The pressure of BAs (zinc blende) as a function of isotropic strain

I sought the isotropic strain at which the pressure of BAs (zinc blende) comes to 6.0 GPa with a tolerance of 2.0 GPa, running LDA calculations in the unnamed code at several settings. Calculations are available only at the following settings: -2, -0.5, +0.5 and +2 %.

The first run, at +2 %, gives −7.7 GPa. The value so far is too low. Since compressing the lattice raises the pressure, I move to +0.5 %, which gives −2.1 GPa. A linear estimate from the last two results places the target near −1.7 %. I therefore ran at −2 %, the closest setting available, which gives 10.1 GPa. A straight line through the last two runs reaches the target at about −1.2 %. The nearest available setting is −0.5 %, and there I obtain 2.3 GPa. Since the results for −2 % and −0.5 % enclose the target of 6.0 GPa and no setting lies between these two, the search cannot go further, although neither result is within the tolerance. A linear estimate puts the target at about −1.2 %. The best available setting is −0.5 %, with 2.3 GPa.

The following table gathers the runs described above in the order in which they were made.

| strain (%) | pressure (GPa) |
|---|---|
| 2 | −7.7 |
| 0.5 | −2.1 |
| −2 | 10.1 |
| −0.5 | 2.3 |